We looked for the biaxial strain in the (001) plane that brings the in-plane stress of LiInCd2Se4 (I-42m) to -1.29 GPa, with a tolerance of 0.10 GPa, using HSE06 in VASP. The calculations could be done at -3, -1.5, +1.5 and +3 % only.

At +1.5 %, the result is 0.57 GPa. Since more stretching needs more tensile stress and our value was too high, it made sense to try -3 % next. That run gave -1.33 GPa. That is within the tolerance, so the search stops here.